A search through films that contain indium for a specific surface energy

We have 8 films that contain indium and want the one whose surface energy is 0.175 J/m², give or take 0.040 J/m². Each candidate is calculated separately with PBEsol in GPAW 26.7.0.

Earlier calculations give the following mean nearest-neighbour distances for the candidates:

```
candidate          crystal structure    film  mean nearest-neighbour distance (Å)
InCd3(010)                      Immm   8.3 Å                                 2.91
Ga2InTl3C3(10-10)              P-62m  10.7 Å                                 2.32
GaIn3Sb2As2(010)                  Cm  11.0 Å                                 2.59
ScInO3(0001)                     R-3   4.8 Å                                 2.01
InI(001)                        Cmcm  14.1 Å                                 3.18
InCuSeS(010)                      Cc  11.9 Å                                 2.34
GaInBi2(001)                   P-4m2  19.1 Å                                 3.00
Ti3In(0001)                 P6_3/mmc   7.1 Å                                 2.85
```

Among films that contain indium, a larger mean nearest-neighbour distance has mostly gone together with a lower surface energy in earlier results, and we can use that to pick candidates.

The first candidate is GaInBi2(001), and its surface energy comes out at 0.286 J/m².

We are above the target, so I chose InI(001), which has a larger mean nearest-neighbour distance (3.18 Å). The calculation gives 0.189 J/m².

So this crystal is the one, found after two runs.